Among 14 films that contain gallium, I search for an ionisation energy of 4.928 eV within 0.040 eV, using r2SCAN in GPAW 26.7.0 for one candidate after another. All structures come from an earlier relaxation with PBEsol. For each candidate, the band gap is available from earlier calculations:

| candidate | crystal structure | film | band gap (eV) |
|---|---|---|---|
| GaInP2(11-20) | P3m1 | 6.0 Å | 1.3 |
| AlGaPN(11-20) | P3m1 | 6.9 Å | 2.0 |
| AlGaCu2O4(10-10) | P-3m1 | 5.0 Å | 1.3 |
| AlGaAsN(11-20) | P3m1 | 7.0 Å | 1.3 |
| GaIn4P5(100) | Imm2 | 8.2 Å | 1.6 |
| Ga4InAs2P3(010) | Cm | 4.0 Å | 2.0 |
| Ga2InAs2P(11-20) | P3m1 | 4.0 Å | 2.0 |
| Ga4InAs5(100) | I-4 | 4.6 Å | 0.7 |
| GaSb(11-20) | wurtzite | 8.6 Å | 1.2 |
| GaAlAs2(11-20) | R3m | 10.0 Å | 1.1 |
| Cs2Ga2Br3Cl3(110) | Fmm2 | 7.5 Å | 3.1 |
| Ga2InP3(010) | Imm2 | 11.8 Å | 1.1 |
| Al2Ga4Sb3As3(11-20) | – | 8 Å, Sb at the surface | 0.7 |
| Ga2O3(100) | C2/m | 17.9 Å | 2.9 |

For films that contain gallium, a larger band gap has mostly gone with a higher ionisation energy in earlier results, and this guided my choice.

1. The first candidate is Ga4InAs2P3(010), with an ionisation energy of 5.627 eV.
2. To bring the value down, I pick GaInP2(11-20), with a smaller band gap (1.3 eV), and get 5.743 eV.
3. The result for GaInP2(11-20) moved away from the target, against the rule of thumb, so the band gap is not all that counts. I continue the search. Since the value is above the target, I choose Ga4InAs5(100), whose band gap is smaller at 0.7 eV. Its result is 4.942 eV.

With this result, the search is complete. This is the crystal I was after.